The effective electron mass across crystals that contain calcium and the search for a match

We searched 14 crystals that contain calcium for an effective electron mass of 0.238 mₑ (within 0.020 mₑ). The effective electron mass of each candidate was computed in turn with revTPSS in VASP. We start from the band gap values of the candidates, which earlier calculations have already provided.

```
candidate,band gap (eV)
SrCaSn2O6 (Fm-3m),1.617
CaTiO3 (cubic perovskite),1.971
CaSnO3 (cubic perovskite),1.653
SrCaTeS (R3m),1.564
CaZn2P2 (P-3m1),0.815
Ca2MgP2O8 (R-3m),4.962
Ca2Ta2O7 (Fd-3m),2.355
CaCdAsBr (Pmm2),1.221
Ca2GeO4 (I4/mmm),3.324
Ca2PBr (P-6m2),1.500
CaZn2As2 (P-3m1),0.610
CaHfO3 (cubic perovskite),3.789
CaMoPb2O6 (Fm-3m),1.744
CaZn2N2 (P-3m1),0.645
```

We are guided by earlier results for crystals that contain calcium, in which a larger band gap mostly came with a larger effective electron mass.

1. The search starts with CaMoPb2O6, which gives 0.704 mₑ.
2. Being above the target, this calls for a candidate with a smaller band gap. CaZn2As2, at 0.610 eV, gives 0.189 mₑ.
3. The last two results, joined by a straight line, suggest a band gap of about 0.718 eV. Among the remaining crystals, CaZn2N2 with 0.645 eV is closest. Its result is 0.101 mₑ.
4. CaZn2N2 does not follow the rule of thumb: its result lies further from the target, so the band gap is not the whole story. The search continues. Since the value is too low, the next candidate should have a larger band gap. We chose SrCaTeS, with 1.564 eV, and found 0.378 mₑ.
5. Drawing a straight line through the last two points, we expect the target at a band gap of roughly 1.100 eV. CaCdAsBr, at 1.221 eV, is the nearest of those remaining and gives 0.237 mₑ.

This is within the tolerance of the target value, so this crystal is the one we were looking for, found after five runs.